For Si5Ge6Sn (Pm), the aim is a Debye temperature of 890 K within 30 K, reached by varying the share of Ge replaced by C. The runs use PET-MAD-S 1.6 in UPET. Runs can be carried out at 16.7, 66.7, 83.3 and 100 %, and at no other setting.

Starting at 66.7 %, the calculation returns 544 K. This value is too low, and a single run does not show which direction to take, so a second run is made at 83.3 %. It gives 762 K. Following a straight line through the two latest results leads to about 93 %. The nearest setting, 100 %, produces 909 K. This is within the tolerance, and the search ends after three runs.